**Selecting one of the crystals of space group I4mm that contain nitrogen by its density**

A density of 6.09 g/cm³, within 0.20 g/cm³, is sought among 11 crystals of space group I4mm that contain nitrogen. Candidates are calculated one after another with PET-OMat-S in UPET 0.3.1. The mean atomic mass is already available for each candidate. It is shown in the table.

```
candidate	mean atomic mass (u)
Ti2CrC2N	31
WMoN2	77
Ba4Pd8Sb4PN3	98
ZrTi3CrN5	36
Ti2TaC2N	52
Ti2VC2N	31
Ti2NbC2N	38
Hf3VCN3	80
YSc3InN5	41
Zr2NbCN2	53
YSc3In3N7	48
```

For crystals of space group I4mm that contain nitrogen, earlier results link a higher mean atomic mass with a higher density in most cases. The choice of the next candidate followed this rule.

The search begins with Ba4Pd8Sb4PN3, which gives 7.38 g/cm³.

The value is too high. The search moves to a lower mean atomic mass. Hf3VCN3, with 80 u, gives 11.68 g/cm³.

Contrary to the rule of thumb, Hf3VCN3 gives a result further from the target. The mean atomic mass does not account for everything. The search continues. Since the result is too high, I moved to a crystal with a lower mean atomic mass, namely Ti2CrC2N (31 u), which gives 5.38 g/cm³.

The result is too low. The next crystal, ZrTi3CrN5, has a higher mean atomic mass of 36 u. It yields 5.87 g/cm³.

A straight line through the two latest results points to a mean atomic mass near 38 u. Ti2NbC2N has a mean atomic mass of 38 u, the closest among those left. The result is 5.98 g/cm³.

This crystal is therefore the one sought.